For SiSn6O8 (P6_3mc), we look for the biaxial strain in the (0001) plane at which the band gap equals 1.280 eV within a tolerance of 0.020 eV. The answer is found by running PBE+D3 calculations in SIESTA 5.4.2 at several settings. The geometries come from an earlier relaxation with PBEsol and were kept as they were for the present calculations. Because runs are possible only at -2.4, -1.6, -0.8 and 0 %, any setting outside this list lies beyond what the data set can address.

A first calculation at 0 % returns 1.658 eV. The search began at one end of the settings, where the result turned out too high. Only one direction was left open after that, and the following run, at -0.8 %, gave 1.534 eV. A linear estimate from the last two runs places the target near -2.44 %, so the next run is made at the nearest available setting, -2.4 %. It yields 1.286 eV. This meets the target of 1.280 eV within the tolerance, and the search stopped after three runs in total.